# A screen of crystals with the antifluorite structure for a target lattice parameter a

Among 10 crystals with the antifluorite structure, we look for one with a lattice parameter a of 8.63 Å, within 0.10 Å, calculating the lattice parameter a with SevenNet-l3i5 in SevenNet for one candidate at a time. Below, the candidates are listed together with their known mean atomic mass.

| candidate | mean atomic mass (u) |
|---|---|
| Cu2Ge | 66.6 |
| Cu2O | 47.7 |
| Cu2Te | 84.9 |
| Li2Se | 31.0 |
| Ag2Se | 98.2 |
| Cu2S | 53.1 |
| Rb2Te | 99.5 |
| Sr2Si | 67.8 |
| Cu2Se | 68.7 |
| Rb2Se | 83.3 |

Earlier results for crystals with the antifluorite structure show that those with a higher mean atomic mass mostly have a larger lattice parameter a, and we use this to guide the choice among them.

Calculating Li2Se first, we find a lattice parameter a of 6.06 Å. The value lies below the target, so we move to Rb2Se, whose higher mean atomic mass of 83.3 u should help. It gives 8.12 Å. Following a straight line through the previous two results, the target lies at a mean atomic mass of about 96.2 u. We therefore take Ag2Se, whose mean atomic mass of 98.2 u is closest among the rest, and obtain 6.47 Å. Ag2Se does not follow the rule of thumb: its result lies further from the target, so the mean atomic mass is not the whole story. The search continues. Being below the target, this calls for a candidate with a higher mean atomic mass. Rb2Te, at 99.5 u, gives 8.60 Å. This meets the target of 8.63 Å within the tolerance, so the search ends with this crystal.